**Matching a target formation energy within crystals that contain yttrium**

Among 17 crystals that contain yttrium, we look for a formation energy of −0.56 eV/atom, within 0.10 eV/atom, by computing one candidate at a time with PBEsol in VASP 6.6.1. We list the mean nearest-neighbour distance of all candidates, taken from earlier calculations, in the table below.

```
candidate   structure  mean nearest-neighbour distance (Å)
YBi3Se4         Pm-3m                               3.0084
Y3HfN4           Cmmm                               2.3253
Li2YSbTe4        P2/m                               2.9982
Y3AlP4          Pm-3m                               2.7596
Y3CdN           Pm-3m                               2.5812
YIn4N5           I4/m                               2.2806
YAuSe2           P3m1                               2.6690
LuYO3            P2/m                               2.2246
YInPd2        Heusler                               2.8976
YAu3       Cu3Au type                               3.0230
LuYGa2O6         Imm2                               2.0105
YAlGa2N4          R3m                               2.1464
YSc3Al2N6          Pm                               2.0396
YNbMo4          F-43m                               2.8173
Y2MnIrPb2       P-4m2                               2.8885
Y2ScGaN4         P2/m                               2.2484
Rb2NaYCl6       Fm-3m                               2.8319
```

The choice follows a trend from earlier results: among crystals that contain yttrium, a larger mean nearest-neighbour distance mostly comes with a higher formation energy. Our first calculation, for LuYGa2O6, gives −2.76 eV/atom. The result lies below the target, which points to Rb2NaYCl6 with its larger mean nearest-neighbour distance of 2.8319 Å. It yields −2.14 eV/atom. A larger mean nearest-neighbour distance should raise the result, so we calculate YAu3, with 3.0230 Å, and find −0.54 eV/atom. This crystal is therefore the one we look for, and the search ends.